## The pressure at which Zr2TaNbO8 (P-4m2) attains a chosen lattice parameter c

For Zr2TaNbO8 (P-4m2), we searched for the pressure that brings the lattice parameter c to 10.1653 Å, allowing a deviation of 0.0100 Å, using PET-OMat-S as implemented in UPET. Runs are available at 0, 2.5, 5 and 7.5 GPa and at no other settings.

The first run, at 0 GPa, gives 10.3734 Å. The value so far is too high. Since pressure usually shortens the lattice parameters, the next run moved to 5 GPa, which gave 10.1695 Å. This is close enough to 10.1653 Å to satisfy the tolerance, and the search stops at this point.